## Selection by minimum direct gap within a set of crystals of space group I-4m2

Among 11 crystals of space group I-4m2, which one has a minimum direct gap of 2.80 eV? The tolerance is 0.10 eV. Candidates are calculated one after another with PBEsol in VASP.

Earlier calculations provide one formation energy per candidate. The table lists these values.

| candidate | formation energy (eV/atom) |
|---|---|
| Al2BAs2P | -0.185 |
| LaMg2TaN4 | -1.075 |
| Mg7Se2S5 | -1.351 |
| MgZn2SeS2 | -0.952 |
| Cd3Te2S | -0.429 |
| Zn3Hg2SeS4 | -0.534 |
| Mg2HgTe3 | -0.587 |
| Zn2HgTe2Se | -0.359 |
| Zn3TeSe2 | -0.558 |
| TiSiO4 | -2.923 |
| Mg5Se2S3 | -1.328 |

Earlier results for crystals of space group I-4m2 show that those with a higher formation energy mostly have a smaller minimum direct gap. This trend guides the choice of candidates.

We start with Zn3Hg2SeS4. The calculation gives 0.31 eV.

The target is higher than this result. A candidate with a lower formation energy is therefore chosen. Mg7Se2S5, at -1.351 eV/atom, gives 2.84 eV.

This crystal meets the requirement. The search ends after two runs.